Finding a crystal with a chosen minimum direct gap among crystals that contain carbon

I look for a minimum direct gap of 5.25 eV, within 0.10 eV, among 10 crystals that contain carbon. Each candidate is calculated separately with HSE06@PBE in GPAW. The geometries come from an earlier PBEsol relaxation.

The mean atomic mass of each candidate is already known:

```
candidate	structure	mean atomic mass (u)
Ge3CO8	C2	29.8
CO2	C2	14.7
Li2SiSnCO7	P2_1/m	23.7
NaC	I4_1/acd	17.5
CaCN2	R-3m	20.0
Li2CO3	C2/c	12.3
ZnCdC4S4N4	I-4	29.3
BaZnC2O6	R-3m	32.3
MgAl2C2	P-3m1	20.5
Si3GeC2	C2	30.2
```

My choice follows earlier results for crystals that contain carbon, in which the minimum direct gap is mostly smaller where the mean atomic mass is higher. First candidate: CaCN2. Result: 5.65 eV. That is above the target. Next is Li2SiSnCO7, with a higher mean atomic mass of 23.7 u. Result: 5.27 eV. This crystal meets the target. Done after two runs.